# Finding the pressure that gives HfN (rock salt) a chosen density

This section searches for the pressure that gives HfN (rock salt) a density of 14.141 g/cm³, within 0.010 g/cm³, using SCAN in VASP 6.6.1. Only the settings 0, 1.5, 3 and 6 GPa can be used for runs.

The first run, at 0 GPa, gives 14.062 g/cm³.

So far the result is too low, and pressure raises the density. The search therefore moves to 1.5 GPa, on the side that corrects this, and obtains 14.137 g/cm³.

With that, the target is reached within the tolerance and the workflow stops.